The question is simple: for which pressure does the mean nearest-neighbour distance of Ba3Ti2SnO9 (Cmmm) come to 2.12 Å, within a margin of 0.01 Å? Calculations with PBEsol+U in SIESTA supply the answer. The choice is limited, as the calculations can be carried out only at 0, 2.5, 5 and 10 GPa.

A first calculation at 0 GPa comes out at 2.16 Å. So far the value is too high. Since pressure usually brings the atoms closer together, the next setting to try is 5 GPa, which gives 2.14 Å. The linear estimate from the two latest runs is about 10.0 GPa. Running at 10 GPa, the nearest possible setting, gives 2.12 Å. That lies within the tolerance, and no further runs are needed.

For reference, all the runs are gathered in the table that follows, in the order they were made.

```
pressure (GPa)  mean nearest-neighbour distance (Å)
0                                              2.16
5                                              2.14
10                                             2.12
```